Calculations with r2SCAN in VASP are used to determine the pressure at which the volume per atom of TiCoGe (P-62m) equals 13.169 Å³, within 0.030 Å³. Only a limited set of settings is available for the calculations, namely 0, 2.5, 5 and 10 GPa.

A starting value of 13.537 Å³ is obtained at 0 GPa.

The next setting is fixed by the observation that pressure lowers the volume per atom. As the present value is too high, the run is made at 2.5 GPa. It gives 13.351 Å³.

A straight-line estimate from the last two runs gives approximately 4.9 GPa. The nearest possible setting, 5 GPa, is taken, and a value of 13.179 Å³ results.

Since this lies within the tolerance, no further run is needed.